At what biaxial strain in the (0001) plane does the density of ZrHfVRe3 (P6_3mc) come to 13.730 g/cm³? A result within 0.030 g/cm³ is accepted, and each run is made with PBE in GPAW. Calculations can be carried out at the following settings only: -1.5, 0, +1.5 and +3 %.

First, the calculation is carried out at +1.5 %. The result is 13.954 g/cm³. It is known that stretching a crystal usually lowers its density. With the current value too high, the setting is therefore moved to +3 %, and 13.743 g/cm³ is obtained. This value is accepted, as it lies within the tolerance of the target.